The share of Si replaced by Ge giving a band gap of 3.343 eV ± 0.100 eV for Si2N2O (Cmc2_1) is sought. Runs are made with LDA in CP2K. Runs are possible only at the following settings: 0, 25, 50, 75 and 100 %.

Run 1, at 0 %: 5.939 eV. With the first value too high and the first setting already at the edge of the range, all remaining candidates lie on one side. The run at 25 % followed, giving 4.920 eV. The linear estimate is about 64 %. Nearest setting: 75 %. Result: 3.807 eV. A straight line through the last two runs reaches the target at about 96 %. The nearest available setting, 100 %, gives 3.329 eV. This falls within the tolerance, so no further settings were tried.